Using Quantum ESPRESSO 7.5 at the PBEsol level, we search for the strain along [001] under uniaxial stress at which the mean nearest-neighbour distance of TiN (rock salt) equals 2.091 Å within 0.001 Å. In the present work, only the settings 0, +1.2, +2.4 and +3.6 % were accessible to calculation.

A first calculation is made at 0 %, giving 2.102 Å. A result that is too high at the outermost setting leaves only one direction open. The subsequent run therefore used +1.2 %, for which the value was 2.099 Å.

A linear estimate based on the last two runs places the target near +4.4 %. The closest available setting is +3.6 %, which yields 2.091 Å. This value lies within the tolerance, and the search therefore ends after three runs.